## The biaxial strain in the (001) plane needed for a set mean nearest-neighbour distance of VWC2 (Pmm2)

Which biaxial strain in the (001) plane brings the mean nearest-neighbour distance of VWC2 (Pmm2) to 2.0961 Å within 0.0020 Å? MACE-MPA-0 runs in MACE 0.3.16 decide it. Runs are possible only at -4.5, -3, -1.5 and 0 %.

Beginning at 0 %: 2.1446 Å.

The result so far is too high, and stretching a crystal usually moves its atoms apart. -1.5 % is therefore next and gives 2.1275 Å.

A straight line through the last two results points to about -4.3 %. -4.5 % is the nearest setting and gives 2.0975 Å.

This lies within tolerance. No further runs are needed.